## Point defects in crystals that contain rubidium: screening by maximum gap near the Fermi level

Search among 13 point defects in crystals that contain rubidium for a maximum gap near the Fermi level of 0.637 eV, tolerance 0.100 eV. Each candidate run separately with PBE in Quantum ESPRESSO 7.5. Each candidate already has a calculated distance to the site's neighbours. The values are below.

| candidate | crystal structure | defect | mean distance to neighbours (Å) |
|---|---|---|---|
| RbBr | Immm | Ba-doped, +3% biaxial strain in the (110) plane, cell of 32 atoms | 3.30 |
| RbKIBr | P4/mmm | 25% Ba | 3.38 |
| RbKAl2Ge2O8 | P3 | 4.17% H | 1.87 |
| Rb2TeS | P3 | Bi-doped, cell of 36 atoms | 2.57 |
| Rb3Mn2Cl7 | I4/mmm | 7.14% O | 1.88 |
| Rb2Sn2O3 | R-3m | Ba-doped, cell of 28 atoms | 2.95 |
| Rb2PtS2 | Immm | 25% Au | 2.54 |
| Rb2SnBr6 | Fm-3m | 16.7% Te | 2.81 |
| Cs2RbF3 | Fmmm | Se-doped, −1.2% biaxial strain in the (110) plane, cell of 30 atoms | 3.31 |
| RbCl | R-3m | S-doped, +1% biaxial strain in the (111) plane, cell of 32 atoms | 3.50 |
| RbClO3 | R3m | 25% Sr | 2.91 |
| RbI | rock salt | Se-doped, cell of 32 atoms | 3.66 |
| RbAu3Se2 | P-3m1 | Bi-doped, cell of 36 atoms | 2.74 |

We pick using a trend seen before in point defects in crystals that contain rubidium. Those with a larger distance to the site's neighbours mostly have a larger maximum gap near the Fermi level. The trend is not assumed beyond point defects in crystals that contain rubidium.

First candidate: Ba-doped RbBr. Maximum gap near the Fermi level: 3.933 eV.

Over target, so smaller distance to the site's neighbours next. Candidate Rb3Mn2Cl7 with 7.14% O, distance to the site's neighbours 1.88 Å. Result: 0.572 eV.

This is the one. We stop here.